# Choosing the biaxial strain in the (001) plane at which Sr2HfTiO6 (Fm-3m) attains a required band gap

We want the biaxial strain in the (001) plane at which Sr2HfTiO6 (Fm-3m) has a band gap of 2.49 eV, within 0.01 eV. To find it, runs are made with PBE in GPAW 26.7.0. Only the settings 0, +0.8, +1.6 and +2.4 % are available for calculation.

The search starts at 0 %. The result there is 2.51 eV.

With the first setting already at the limit of the range and its result too high, every remaining candidate lies on one side. Next in line is +1.6 %, with a result of 2.39 eV.

Between 0 % and +1.6 % the value passes through the target. A run at +0.8 %, within that range, gives 2.45 eV.

The target of 2.49 eV lies between the results for 0 % and +0.8 %, which are neighbouring settings, yet neither result falls within the tolerance. The closer of the two is 0 %, with 2.51 eV. A straight line between the two results reaches the target at about +0.27 %.